Among 13 crystals of space group Pm-3m, the search is for one with a minimum direct gap of 3.55 eV within 0.20 eV, using G0W0@PBE calculations in VASP, one candidate at a time. Structures used here come from an earlier relaxation with PBEsol.

For every candidate, the known mean atomic mass is given in the following table.

| candidate | mean atomic mass (u) |
|---|---|
| Ca4Te3Se | 77.8 |
| Sr4Te3S | 95.7 |
| YAl3N4 | 28.2 |
| Sr3PCl3 | 57.2 |
| Ca3PCl3 | 36.8 |
| Sr3BiN | 97.2 |
| Mg3CdO4 | 31.2 |
| Sr3SbCl3 | 70.1 |
| Mg3PH3 | 15.3 |
| GaAl3N4 | 25.8 |
| Mg3NF3 | 20.6 |
| SrCa3F8 | 30.0 |
| Mg3PCl3 | 30.0 |

Guiding the choice is a trend seen in earlier results for crystals of space group Pm-3m, where a higher mean atomic mass mostly goes with a smaller minimum direct gap.

1. First in line is Sr3PCl3, whose minimum direct gap is 2.86 eV.
2. Since the result is below the target, the next candidate has a lower mean atomic mass. The choice is Ca3PCl3 (36.8 u), which gives 3.45 eV.

Its value matches the target of 3.55 eV within the tolerance, so the search ends here.